To find the biaxial strain in the (010) plane at which Sn2S3 (Pnma) had a minimum direct gap of 1.13 eV, within 0.02 eV, a series of HSEsol calculations was run in VASP 6.6.1. The crystal structures had been relaxed with rVV10 before these calculations were made. Only the settings 0, +1, +2 and +3 % were available for the runs.

A first run was made at +2 % and gave 1.34 eV.

The value was too high. Since one run alone did not show which way to go, a second run followed at 0 %, giving 1.14 eV. This was within the tolerance, and the search ended there.